# On the share of Ni replaced by Fe required for a chosen density of states near the Fermi level in NiIBr (single layer)

For NiIBr (single layer), the density of states near the Fermi level is to be brought to 0.56 states/eV per atom, within 0.02 states/eV per atom, by varying the share of Ni replaced by Fe. Calculations with PBEsol in GPAW supply the values. Calculations are available only at 25, 50, 75 and 100 %.

At 75 %, the starting point, the result is 0.84 states/eV per atom. Since the value is too high and one run cannot indicate the direction, 50 % is tried next and gives 0.72 states/eV per atom.

A linear estimate from the last two results puts the target near 17 %. The closest setting available, 25 %, gives 0.56 states/eV per atom. This is within the tolerance, and the search ends.